The question is at which biaxial strain in the (0001) plane the volume per atom of MgI2 (CdI2 type) reaches 33.436 Å³, within 0.080 Å³. Calculations with r2SCAN+D3(BJ) in VASP are used to answer it. The accessible settings are limited to -1.6, -0.8, 0, +0.8 and +1.6 %, and the answer is therefore confined to these values.

The initial run at 0 % returned 34.284 Å³. Since the value so far is too high and stretching a crystal usually gives it more volume, the search continued with -0.8 %. This run gave 33.884 Å³. According to a linear estimate based on the last two runs, the target lies at about -1.70 %. The nearest possible setting is -1.6 %, and it gave 33.481 Å³. This result falls within the accepted tolerance around the target of 33.436 Å³. No further setting was tested.